This search looks for the biaxial strain in the (001) plane that brings the volume per atom of Zn3CdSeS3 (Cm) to 22.60 Å³ within 0.03 Å³, using the unnamed code with PBE. Calculations are possible at -0.8, 0, +0.8 and +1.6 %, and at no other settings.

We start at 0 % and get 22.41 Å³. So far the value is too low, and stretching a crystal usually gives it more volume. That points to +0.8 % as the next setting, and it gives 22.59 Å³. That is close enough to 22.60 Å³, and the search ends after two runs.